This search asks which of 13 crystals of space group R-3m reaches a minimum direct gap of 2.5 eV, with a tolerance of 0.1 eV. The calculations use PBE in FLEUR MaX-R8.1 and treat the candidates one by one. The structures used here were not relaxed with the same method but had been relaxed beforehand with r2SCAN.

For each candidate the mean atomic mass is known in advance, as the following table shows.

```
candidate  mean atomic mass (u)
LiAgCl2                      46
CuRhO2                       50
InCuO2                       53
ZrHfO4                       56
LiAsSe2                      60
KInS2                        55
TlBiS2                      119
TlBiSe2                     143
MgCdS2                       50
B6P                          14
NaSbF4                       37
LaCuO2                       59
ZnSiN2                       30
```

We can let earlier results guide the search. Among crystals of space group R-3m, those with a higher mean atomic mass have mostly shown a smaller minimum direct gap.

The first candidate is TlBiSe2, and the calculation gives a minimum direct gap of 0.2 eV. That falls short of the target, so we move to a lower mean atomic mass and calculate LaCuO2 (59 u). The result is 2.5 eV. LaCuO2 meets the target with 2.5 eV, so the search ends after two runs.